Search over strain along [001] under uniaxial stress for a target transverse strain of BaTi2PbO6 (Pmm2)

This search looks for the strain along [001] under uniaxial stress at which BaTi2PbO6 (Pmm2) reaches a transverse strain of -0.22 %, within 0.04 %. I ran the calculations with PBEsol in Quantum ESPRESSO 7.5. My runs are restricted to a fixed set of settings, namely -2, -1, +1 and +2 %.

I began with a run at +2 %, which gave -0.40 %.

The value so far is too low. Since a crystal that is stretched in one direction usually shrinks across it, I moved to -1 %, which gave 0.21 %.

The linear estimate from the two latest runs is +1.1 %. Taking the nearest setting, +1 %, I obtained -0.21 %.

The result lies within the tolerance of the target, so no further runs are needed.